## Setting the volume per atom of Ni3Sn (Fm-3m) by varying the pressure

Our question concerns Ni3Sn (Fm-3m): which pressure yields a volume per atom of 12.24 Å³ within 0.04 Å³? We proceed by running PBEsol calculations in GPAW. Since calculations could be done at 0, 4, 8 and 16 GPa only, the question must be answered among these values.

The search opens with a run at 0 GPa, which gives 12.48 Å³. The value so far is too high. Since pressure lowers the volume per atom, the next setting to try is 8 GPa, which gives 12.01 Å³.

A linear estimate based on the last two results gives about 4.1 GPa. The closest setting available is 4 GPa, and there the result is 12.23 Å³. The result is therefore acceptable and no further runs are needed.